Crystals that contain gallium: screening by minimum direct gap

Calculations with MS2 in GPAW are made, one candidate after another, to find which of 8 crystals that contain gallium reaches a minimum direct gap of 2.8 eV within 0.1 eV. These calculations start from structures that had been relaxed with HSE06. Each candidate is listed below with its mean atomic mass, a quantity already known:

| candidate | structure | mean atomic mass (u) |
|---|---|---|
| GaWBiO6 | P312 | 62 |
| KGaO2 | R-3m | 35 |
| AlGa2As2P | Imm2 | 58 |
| GaBiSeO6 | P312 | 50 |
| GaBiSO6 | P312 | 45 |
| GaBiTeO6 | P312 | 56 |
| GaAs | wurtzite | 72 |
| NaGaO2 | R-3m | 31 |

For crystals that contain gallium, previous results indicate that the minimum direct gap is mostly smaller where the mean atomic mass is higher. The choice of the next candidate is based on this trend. AlGa2As2P is calculated first and gives 1.8 eV. The value lies below the target. The search therefore turns to GaBiSO6, whose mean atomic mass of 45 u is lower, and obtains 2.8 eV. This crystal is the one sought, and the search concludes after two runs.